For MnNi3 (Cu3Au type), I want the strain along [111] under uniaxial stress that puts the volume per atom at 11.40 Å³, within 0.01 Å³. The runs use MEAM in LAMMPS 22 Jul 2025. The available settings are -2, -1, 0, +1 and +2 %, and I have no runs between them.

Starting at 0 %, I get 11.29 Å³. The value so far is too low. Since stretching a crystal usually gives it more volume, I moved to +2 %, which gave 11.40 Å³. With this, the search is done. The result is within the tolerance, and it took two runs.